Crystals of three elements screened for a target maximum zone-centre phonon frequency without LO shift

We seek, among 14 crystals of three elements, a crystal with a maximum zone-centre phonon frequency without LO shift of 167.2 cm⁻¹. A deviation of 40.0 cm⁻¹ is accepted. Each candidate is calculated separately with PBE, using CP2K.

The mean atomic mass requires no new calculation. The table shows it for every candidate.

| candidate | structure | mean atomic mass (u) |
|---|---|---|
| Al3CuPt | P3m1 | 68 |
| Si5Ge6Sn | C2 | 58 |
| CeSO | half-Heusler | 63 |
| SnPb4Te5 | I4/mmm | 159 |
| Sc3In2N5 | I4/mmm | 43 |
| W3MoSe12 | P4/mmm | 100 |
| Si2Pb3C3 | Amm2 | 89 |
| CoIrSi2 | P4/mmm | 77 |
| YGaO3 | R-3c | 41 |
| NbAl2Ni | I-4m2 | 51 |
| Pb6SeS5 | C2/m | 124 |
| Ba3BiAs | P6_3/mmc | 139 |
| BaAg2Se2 | I4/mmm | 102 |
| BPO4 | I-4 | 18 |

Earlier results suggest a rule that holds for crystals of three elements. Where the mean atomic mass is higher, the maximum zone-centre phonon frequency without LO shift is mostly lower. We follow this rule in choosing candidates.

We begin with CeSO. The result is 291.6 cm⁻¹. The result lies above the target. We therefore turn to a crystal with a higher mean atomic mass: CoIrSi2, at 77 u. Its value is 440.6 cm⁻¹. The result for CoIrSi2 moved away from the target, against the rule of thumb. The mean atomic mass is not all that counts. The search continues. Since the result was too high, BaAg2Se2 was chosen next for its higher mean atomic mass of 102 u. A value of 152.3 cm⁻¹ was obtained. This crystal meets the requirement, and the search ends.